## Finding the biaxial strain in the (0001) plane that gives CoRh (P3m1) the wanted density of states near the Fermi level

Calculations with VASP 6.6.1 at the PBEsol level are employed to determine the biaxial strain in the (0001) plane at which the density of states near the Fermi level of CoRh (P3m1) equals 1.219 states/eV per atom within 0.008 states/eV per atom. Only the settings -2.4, -1.2, 0, +1.2 and +2.4 % are accessible to the calculations, which restricts the comparison to these points.

The first run, at 0 %, gives 1.255 states/eV per atom.

Being too high, the value calls for a second run to find the direction, and at -2.4 % this yields 1.190 states/eV per atom.

The last two results, joined by a straight line, point to a setting of about -1.3 %. The nearest one, -1.2 %, gives 1.219 states/eV per atom.

This lies within the tolerance, and the search ended there.

For reference, the table below lists every run discussed so far, arranged in the sequence in which it was performed.

| strain (%) | DOS within 0.2 eV of the Fermi level (states/eV per atom) |
|---|---|
| 0 | 1.255 |
| -2.4 | 1.190 |
| -1.2 | 1.219 |